Which share of Ti replaced by Sn gives TiSe (Pnma) a lattice parameter a of 6.388 Å, to within 0.020 Å? Calculations with PBEsol in the unnamed plane-wave code are used to find out. Consider only 0, 6.25, 12.5 and 25 %, since runs at any other setting are not possible here.

The run at 25 % returns 6.800 Å. At the outermost setting the value is too high. The remaining candidates all lie on one side, and the next is 6.25 %. This run gives 6.507 Å. Right direction, too small a step. At 0 % the calculation gives 6.397 Å. This meets the target of 6.388 Å within the tolerance. The search ends after three runs.

All runs are tabulated below in the order performed.

```
share replaced (%),a (Å)
25,6.800
6.25,6.507
0,6.397
```